## GaInAg2Se4 (I-4): finding the thickness of a film with (100) faces that gives the wanted mean nearest-neighbour distance

I wanted the thickness of a film with (100) faces at which GaInAg2Se4 (I-4) has a mean nearest-neighbour distance of 2.467 Å, to within 0.002 Å. To find it, I ran r2SCAN in the unnamed code. Runs are possible at 6, 9, 12 and 15 Å and at no other settings.

At 9 Å the result is 2.447 Å. Too low so far. With only one point the direction is unclear, so the second run is at 12 Å, giving 2.458 Å. Right direction, not far enough yet. Next is 15 Å, giving 2.468 Å. This lies within the tolerance, which ends the search after three runs.